At which biaxial strain in the (11-20) plane does the mean nearest-neighbour distance of Al2AsP (R3m) come to 2.4202 Å, to within 0.0010 Å? Calculations with PBE in CP2K are used to find out. Settings other than 0, +0.75, +1.5 and +2.25 % cannot be run.

The first run, at 0 %, gives 2.4115 Å. So far the value is too low. It is known that stretching a crystal usually moves its atoms apart. The next setting is therefore +0.75 %, which gives 2.4200 Å. The result is within the tolerance, so no further runs are needed. Total: two runs.